This section records a search for the biaxial strain in the (0001) plane at which the band gap of NaLiNb2O6 (R3) equals 3.156 eV to within 0.007 eV. All runs used PBEsol in VASP 6.6.1. The answer has to come from runs at -2, -1, 0, +1 and +2 %, as I cannot run at any other setting.

My first run was at 0 %, and the result is 3.124 eV.

That is too low, and one run does not show which way to go, so I made a second run at +1 %. It gives 3.090 eV.

The linear estimate from the last two runs is about −0.9 %. I used −1 %, the nearest setting available, and it gives 3.158 eV.

The result meets the target of 3.156 eV within the tolerance, so the search ends after three runs.